For 11 carbon-doped crystals that contain nitrogen, the substitution energy is calculated successively with PBEsol in VASP 6.6.1 until one is found with a value of 1.295 eV, within 0.100 eV. Previous calculations have established the change in volume per atom of each candidate, and these values are summarized in the table.

\begin{tabular}{lrrr}
\hline
candidate & crystal structure & defect & change in volume (\%) \\
\hline
ZrCdN2 & R-3m & C-doped, cell of 28 atoms & 0.482 \\
GaAlN2 & P-4m2 & C-doped, cell of 32 atoms & 0.944 \\
TaNb2N3 & Cmcm & C-doped, cell of 24 atoms & 0.312 \\
BN & wurtzite & C-doped, cell of 36 atoms & 0.799 \\
TaWMoN3 & P3m1 & C-doped, cell of 24 atoms & 0.127 \\
Zr2HfNbN4 & P-6m2 & C-doped, cell of 32 atoms & 0.376 \\
GaAl3N4 & Pm & C-doped, cell of 32 atoms & 0.978 \\
Ga3P2N & P3m1 & C-doped, cell of 24 atoms & -0.327 \\
Zr4HfN5 & R-3m & C-doped, cell of 30 atoms & 0.544 \\
Ti8N5 & P-4m2 & C-doped, cell of 26 atoms & 0.773 \\
Ti2InN3 & P-3m1 & C-doped, cell of 24 atoms & 0.592 \\
\hline
\end{tabular}

Earlier results for carbon-doped crystals that contain nitrogen show that those with a larger change in volume per atom mostly have a higher substitution energy, and this tendency guides the choice of candidates. Starting with C-doped Ti8N5, the calculated substitution energy amounts to 2.208 eV. The value lies above the target. The next candidate is therefore C-doped Zr4HfN5, with a smaller change in volume per atom of 0.544 %, and its calculation yields 1.801 eV. Joining the last two results by a straight line indicates a change in volume per atom of roughly 0.259 % for the target. The nearest remaining candidate is C-doped TaNb2N3 (0.312 %), which gives 1.248 eV. Accordingly, this is the crystal sought, and no further candidates need to be examined.